## Picking a crystal by its density from crystals of space group I-4 that contain sulfur

Here we have 12 crystals of space group I-4 that contain sulfur, and we look for one with a density of 5.937 g/cm³, within 0.100 g/cm³. The density is calculated for one candidate at a time with MACE-MPA-0 in MACE. The mean atomic mass is already known for every candidate. Here it is:

| candidate | mean atomic mass (u) |
|---|---|
| AlGaAu2S4 | 77 |
| Cu2HgGeS4 | 66 |
| BPS4 | 28 |
| VCrS4 | 39 |
| ScInCu2S4 | 52 |
| Al2HgS4 | 55 |
| K2GaInS4 | 49 |
| HfSnS4 | 71 |
| SiGeS4 | 38 |
| WSnS4 | 72 |
| Na2AlBS4 | 27 |
| ZnGa2S4 | 48 |

For crystals of space group I-4 that contain sulfur, a higher mean atomic mass mostly goes with a higher density, as earlier results show. That helps us decide which candidate to try.

Our first candidate, Cu2HgGeS4, gives 5.327 g/cm³. Too low. So we look for a higher mean atomic mass and choose AlGaAu2S4, at 77 u. Its result is 5.971 g/cm³. That is the crystal we wanted. The search ends here.